The biaxial strain in the (10-10) plane at which the in-plane stress of SiSn3O8 (R-3) reaches −10.509 GPa, within 2.000 GPa, was determined from PET-OMat-S calculations performed with UPET. The available settings are restricted to -3, -1.5, +1.5 and +3 %.

The search was started at −3 %, where −14.402 GPa was found.

The value obtained so far was too low. Since more stretching needs more tensile stress, the search moved to +1.5 %, which gave 5.600 GPa.

A straight line through the last two runs reaches the target at about −2.1 %. The nearest available setting, −1.5 %, gave −6.734 GPa.

No setting was found that meets the tolerance. The results for −3 % and −1.5 %, two neighbouring settings, lie on either side of −10.509 GPa. With −6.734 GPa, −1.5 % comes closest. Interpolating linearly between the two results gives an estimate of about −2.2 %.